I want the biaxial strain in its plane at which ZrSeS (single layer) has a mean nearest-neighbour distance of 2.6259 Å, to within 0.0008 Å. To find it, I run PBE calculations in SIESTA. I can only carry out calculations at 0, +0.5, +1 and +2 % and at no other setting.

At 0 % I obtain 2.6233 Å. The result is too low. I know that stretching a crystal usually moves its atoms apart, so the next setting is +0.5 %. It gives 2.6274 Å. Since 0 % and +0.5 % are adjacent settings whose results straddle the target of 2.6259 Å, and both fall outside the tolerance, no setting succeeds. I report +0.5 % as the closest, with 2.6274 Å, and an interpolated estimate of about +0.32 %.